### Setting the minimum direct gap of TiSiO4 (P-6m2) by adjusting the strain along [1-100] under uniaxial stress

We want the strain along [1-100] under uniaxial stress at which TiSiO4 (P-6m2) has a minimum direct gap of 4.023 eV, give or take 0.004 eV, and find it with LDA in the unnamed plane-wave code. Only the settings 0, +1, +2 and +3 % are available for runs.

The search begins with a run at 0 %, giving 4.049 eV. With the first run at the end of the available range and its result too high, the search can only move one way. Next is +1 %, which gives 4.025 eV. The result lies within the tolerance, which ends the search after two runs.